For Ga3InAsN3 (P3m1), the volume per atom depends on strain along [0001] under uniaxial stress. The aim is a value of 14.804 Å³, within 0.010 Å³. The calculations are done with PBEsol in Quantum ESPRESSO 7.5. The settings at which a calculation may be performed are restricted to -1.2, 0, +1.2 and +2.4 %.

Start at 0 %. The result is 14.882 Å³. So far the result was too high. It is known that stretching a crystal usually gives it more volume. That pointed to -1.2 % as the next setting. The run gave 14.807 Å³. The target is met within the tolerance. That ends the search after two runs.